Using VASP 6.6.1 with PBEsol, we search for the biaxial strain in its plane at which the maximum zone-centre phonon frequency without LO shift of GeSe (single layer) equals 239.93 cm⁻¹, allowing 0.50 cm⁻¹. Runs can be performed at -2, -1, 0, +1 and +2 %, but not at any intermediate setting.

We start at −1 %, which gives 233.81 cm⁻¹. This is too low, and one run does not show which way to go, so we try 0 %, which gives 235.93 cm⁻¹. A straight line through the last two runs reaches the target at about +1.9 %. The nearest available setting, +2 %, gives 240.25 cm⁻¹. That result meets the target of 239.93 cm⁻¹ within the tolerance, and we stop after three runs.